For GaP (zinc blende), the aim is to find the strain along [110] under uniaxial stress at which the minimum optical phonon frequency comes to 358.13 cm⁻¹ within 0.30 cm⁻¹. Calculations with PBEsol, carried out in Quantum ESPRESSO 7.5, settle the matter. The calculations, however, can be carried out only at the settings -2, -1, +1 and +2 %, and the answer must therefore be sought among these values.

We begin at +1 %, where the calculation gives 353.37 cm⁻¹.

As the result is too low and one run is not enough to tell the direction, we try -1 % next, which gives 358.03 cm⁻¹.

With this value inside the tolerance, the search comes to an end.